What we set out to find was the pressure that brought the minimum direct gap of Li2S (antifluorite) to 5.34 eV within 0.02 eV, using MS2 calculations in GPAW. Only the settings 0, 1.5, 3 and 6 GPa are admissible for the calculations.

To begin with we ran at 0 GPa, and the result was 5.02 eV.
That first run, at the outermost setting, gave a value that was too low. Nothing lay past it, so we went the other way to 1.5 GPa, and the result was 5.20 eV.
A straight line through the last two runs reached the target at about 2.7 GPa. The nearest setting available was 3 GPa, and it gave 5.35 eV.
That landed within the tolerance, which ended the search.